LiMgIn2 (F-43m): setting the lattice parameter a by pressure

This brief seeks the pressure that brings the lattice parameter a of LiMgIn2 (F-43m) to 6.7712 Å within 0.0100 Å, using PBEsol in Quantum ESPRESSO. The available settings are limited to 0, 1.5, 3 and 6 GPa.

The first run, at 0 GPa, gives 7.0509 Å.
Current value: too high. As pressure usually shortens the lattice parameters, the search turns to 3 GPa, which returns 6.8915 Å.
By a linear estimate the target lies at about 5.3 GPa. The nearest setting is 6 GPa, and it returns 6.7729 Å.
That is close enough to 6.7712 Å, and the search finishes here.